### Pressure required for a target electronic permittivity in KAuSeO6 (P312)

To find at which pressure the electronic permittivity of KAuSeO6 (P312) comes to 5.23, within 0.01, we ran calculations with PBE in VASP 6.6.1. The available settings are limited to 0, 4, 8 and 12 GPa, and no runs are possible between or beyond them.

Starting at 0 GPa, the calculation gives 5.11.

The starting setting sat at the edge of what is available, and the value it produced is too low. That leaves only settings on one side. Running 8 GPa next gives 5.23.

With this result inside the tolerance, the search for 5.23 is complete after two runs.